Finding the strain along [0001] under uniaxial stress that gives AlInO3 (P6_3/mmc) a target mean nearest-neighbour distance

To find the strain along [0001] under uniaxial stress that brings the mean nearest-neighbour distance of AlInO3 (P6_3/mmc) to 1.9352 Å (within 0.0007 Å), I ran a series of PBEsol calculations in VASP 6.6.1. I can only run the calculations at -1, -0.5, 0, +0.5 and +1 %, so the answer has to come from one of those settings.

First I tried 0 %. That gives 1.9403 Å. The result so far is too high, and stretching a crystal usually moves its atoms apart. That points to -1 %, and the run there gave 1.9337 Å. The target lies between the results at -1 % and 0 %, so I tried -0.5 %, which is in between. It gives 1.9374 Å. So the search ends without a match. The neighbours -1 % and -0.5 % straddle 1.9352 Å, and neither is close enough. I would report -1 %, which gave 1.9337 Å, and note that a linear estimate places the target near -0.80 %.